# Searching crystals that contain tellurium for a chosen minimum direct gap

This example shows how to search 14 crystals that contain tellurium for a minimum direct gap of 0.416 eV, to within 0.070 eV, by calculating the minimum direct gap of one candidate at a time with LDA in GPAW 26.7.0. Here is the formation energy of each candidate, as found in earlier calculations.

```
candidate,structure,formation energy (eV/atom)
Y2Ni2SiTe,R3m,-0.89
Be4Te3Se,P-4m2,-0.46
Na2Mg3Te4,P-43m,-0.79
BeCdTeSe,P3m1,-0.33
Ga2TeSe,P6_3mc,-0.40
AlSbTeSe2,R3m,-0.38
Zn3Te2Se,P3m1,-0.46
Cd6Te3SeS2,Cm,-0.48
ScRhTe,half-Heusler,-1.14
Mg2AlCuTe4,I-42m,-0.55
Na2Li2TeSe,P4mm,-1.09
Pb2TeSe,R-3m,-0.44
Ga4TeSeS2,P3m1,-0.53
Mg5HgTe6,P3m1,-0.72
```

For crystals that contain tellurium, earlier results suggest that the minimum direct gap is mostly smaller where the formation energy is higher. This is our guide in choosing the next candidate.

We start with ScRhTe, whose minimum direct gap comes out as 0.685 eV.

Too high. Following the rule of thumb, we move to a higher formation energy and try Na2Li2TeSe (−1.09 eV/atom), which gives 2.013 eV.

With Na2Li2TeSe, we have moved away from the target despite the rule of thumb. The formation energy alone does not decide the result, and we carry on searching. We are above the target, so we go to Pb2TeSe, whose formation energy is higher at −0.44 eV/atom. This gives 0.271 eV.

A straight line through the last two results puts the target at a formation energy of about −0.49 eV/atom. Of the crystals left, Cd6Te3SeS2 comes nearest, with −0.48 eV/atom, and it gives 0.364 eV.

The result is near enough to 0.416 eV, and this crystal is the one we wanted.